The search covers 10 crystals that contain magnesium and looks for a band gap of 2.21 eV within 0.20 eV. Each candidate is calculated in turn with PBEsol in the unnamed code. Earlier calculations give the volume per atom of each candidate:

```json
[
  {"candidate": "Mg2AlGa3O8 (Cm)", "volume per atom (Å³)": 10.090},
  {"candidate": "MgCdGe (half-Heusler)", "volume per atom (Å³)": 21.718},
  {"candidate": "Mg2C3 (C2/m)", "volume per atom (Å³)": 10.785},
  {"candidate": "MgSO4 (Cmcm)", "volume per atom (Å³)": 11.918},
  {"candidate": "MgC2 (rutile)", "volume per atom (Å³)": 12.595},
  {"candidate": "MgTe (zinc blende)", "volume per atom (Å³)": 33.367},
  {"candidate": "Sr2MgCd3Bi2Sb2 (Cm)", "volume per atom (Å³)": 30.465},
  {"candidate": "Mg2Al3GaO8 (Cm)", "volume per atom (Å³)": 9.681},
  {"candidate": "MgCd5O6 (P31m)", "volume per atom (Å³)": 15.309},
  {"candidate": "Mg2ZnCdO4 (P3m1)", "volume per atom (Å³)": 12.860}
]
```

In earlier results on crystals that contain magnesium, volumes per atom and band gaps mostly move in opposite directions, a larger volume per atom going with a smaller band gap. The search relies on this. The first candidate is Mg2ZnCdO4, with a band gap of 0.78 eV. The result lies below the target, so the search moves to a smaller volume per atom. Mg2Al3GaO8, at 9.681 Å³, gives 3.92 eV. From a straight line through the last two runs, the target lies near a volume per atom of 11.412 Å³. MgSO4 (11.918 Å³) is nearest among the rest and gives 5.57 eV. The result for MgSO4 moved away from the target, against the rule of thumb, so volume per atom is not all that counts. The search continues. Next, with a larger volume per atom: MgC2 (12.595 Å³), giving 2.34 eV. This crystal is the match, found after four runs.